We want the biaxial strain in its plane that brings the electron affinity of PbSeO3 (single layer) to 2.322 eV. A deviation of up to 0.009 eV is accepted. The runs use PBEsol, in Quantum ESPRESSO 7.5. Runs are only possible at -0.75, 0, +0.75 and +1.5 %.

The first run is at 0 %. It gives 2.246 eV.

The value is below the target. To find out which way to move, we add a run at −0.75 %. This gives 2.210 eV.

On a straight line through the last two results, the target lies at about +1.58 %. At +1.5 %, the nearest available setting, we get 2.338 eV.

Since the target falls between the values at 0 % and +1.5 %, we pick +0.75 % next. It yields 2.294 eV.

The search ends without a match. Results for the neighbouring settings +0.75 % and +1.5 % bracket 2.322 eV, but neither is close enough. We keep +1.5 %, which gives 2.338 eV. A straight line between them meets the target near +1.23 %.

All of these runs are collected in the following table. They appear in the order they were carried out.

```
strain (%)  electron affinity (eV)
0                            2.246
−0.75                        2.210
1.5                          2.338
0.75                         2.294
```